### Crystals of space group Pmn2_1: selection by bulk modulus

Among 11 crystals of space group Pmn2_1, one with a bulk modulus of 211.8 GPa (tolerance 7.0 GPa) is sought. Candidates are calculated one by one using MACE-MPA-0 in MACE. Table of volumes per atom for all candidates, taken from earlier calculations:

| candidate | volume per atom (Å³) |
|---|---|
| OsAsP | 15.989 |
| Si2SnC | 18.284 |
| Zn2TeSe | 26.613 |
| TiTaCo2Si2 | 13.224 |
| CoIrSiGe | 14.003 |
| TaIrO4 | 11.646 |
| GaNi2As | 13.928 |
| MoSiGe | 15.114 |
| CsRbPb2Br6 | 39.615 |
| Cr2AsP | 13.447 |
| AgAuPdSn | 18.351 |

Earlier results for crystals of space group Pmn2_1 show that those with a larger volume per atom mostly have a lower bulk modulus. This guides the choice of candidates.

1. Si2SnC is calculated first and gives 91.6 GPa.
2. Below target. The next candidate, TaIrO4, has a smaller volume per atom of 11.646 Å³ and returns 213.0 GPa.

This crystal meets the target, and no further candidates need to be checked.